## Finding a crystal with a chosen density of states near the Fermi level among crystals of space group P-4m2

We search 10 crystals of space group P-4m2 for a density of states near the Fermi level of 0.708 states/eV per atom. The tolerance is 0.020 states/eV per atom. Candidates are calculated one at a time with PBEsol in PySCF 2.15.1. Before these calculations, all structures had been relaxed with PBE.

We already know the mean atomic mass of every candidate. It is listed below:

| candidate | mean atomic mass (u) |
|---|---|
| Si3C | 24 |
| Si2GeC | 35 |
| Li2CrTe2 | 64 |
| Li2VTe2 | 64 |
| ZrNbO4 | 41 |
| Cu2NCl | 44 |
| AlInAs2N4 | 43 |
| Li2FeTe2 | 65 |
| Cu2IN | 67 |
| Li2TaTe2 | 90 |

For crystals of space group P-4m2, mean atomic mass and density of states near the Fermi level tend to rise together. A higher mean atomic mass mostly means a higher density of states near the Fermi level. This trend steers the search.

We start with Li2TaTe2. The result is 0.776 states/eV per atom.

Above the target, so we move to a lower mean atomic mass. Cu2IN (67 u) yields 0.704 states/eV per atom.

That crystal meets the target of 0.708 states/eV per atom. The search ends after two runs.